The aim was to find, among 8 crystals of space group P-1, one whose effective hole mass is 1.3 mₑ to within 0.1 mₑ. I used r2SCAN+D3(BJ) in VASP 6.6.1 and calculated one candidate at a time. I start from the band gaps obtained in earlier calculations, which the table below gives for each candidate.

| candidate | band gap (eV) |
|---|---|
| CuGeH12N2O6 | 1.569 |
| CuSiH12N2O6 | 1.502 |
| PCl2 | 2.608 |
| CuSnH12N2O6 | 1.636 |
| H2Se6C7 | 0.963 |
| Al2Ge4O11 | 2.891 |
| PH2SeC8F3 | 1.504 |
| Hf2TeSeS2 | 0.610 |

Among crystals of space group P-1, earlier results show that those with a larger band gap mostly have a larger effective hole mass. I used this to guide the choice.

1. The first candidate is CuSiH12N2O6, and its effective hole mass comes out as 1.9 mₑ.
2. Since the result is too high, the next candidate has a smaller band gap. I chose H2Se6C7 (0.963 eV), which gives 1.3 mₑ.

I therefore take this crystal as the answer to the search, after two runs in total.